The question here is which of 14 crystals that contain magnesium has a transverse speed of sound of 3.114 km/s to within 0.200 km/s. We calculate the transverse speed of sound candidate by candidate with LDA, using VASP. We start from the mean atomic mass, known in advance for all candidates:

| candidate | structure | mean atomic mass (u) |
|---|---|---|
| Mg2GaAgTe4 | I-42m | 92 |
| Mg2CdHg2Se5 | I-4m2 | 96 |
| Mg3ZnO4 | Pm-3m | 25 |
| MgTiB4 | Pmmm | 19 |
| Mg2C | antifluorite | 20 |
| MgZn3Se4 | Pm-3m | 67 |
| Mg4SiGe | P4/mmm | 33 |
| MgB2 | P6/mmm | 15 |
| MgRh | CsCl type | 64 |
| MgZn2CdO4 | Pmm2 | 41 |
| Mg2Ge | antifluorite | 40 |
| LiMg | CsCl type | 16 |
| MgTe | wurtzite | 76 |
| MgZn2CdO4 | P3m1 | 41 |

For crystals that contain magnesium, earlier results indicate that the transverse speed of sound is mostly lower where the mean atomic mass is higher. We rely on this when choosing candidates.

The search starts with MgZn3Se4, which gives 2.585 km/s.

The value lies below the target, so we move to MgRh, whose lower mean atomic mass of 64 u should help. It gives 3.012 km/s.

This is within the tolerance of the target value, so this crystal is the one we were looking for, found after two runs.